## Finding the pressure that gives AlInCdO4 (R3m) the minimum direct gap we want

The question was at which pressure the minimum direct gap of AlInCdO4 (R3m) reaches 1.099 eV, within 0.004 eV. I answered it with PBE calculations in VASP. The setup allows runs at 0, 1.5, 3, 4.5 and 6 GPa, but not at any other setting.

First I tried 3 GPa and got 1.111 eV. The value was above the target, so I added a run at 0 GPa to see the direction. That gave 1.066 eV. A linear estimate from the last two runs gives about 2.2 GPa. Running at 1.5 GPa, the nearest setting available, gave 1.089 eV. Neither of the adjacent settings 1.5 GPa and 3 GPa gets within the tolerance, although 1.099 eV lies between what they give. The best of them is 1.5 GPa, with 1.089 eV. By linear interpolation the target would be reached at about 2.2 GPa, which is not one of the available settings.

For reference, here are all of these runs in a table, in the order they were done.

\begin{tabular}{lr}
\hline
pressure (GPa) & minimum direct gap (eV) \\
\hline
3 & 1.111 \\
0 & 1.066 \\
1.5 & 1.089 \\
\hline
\end{tabular}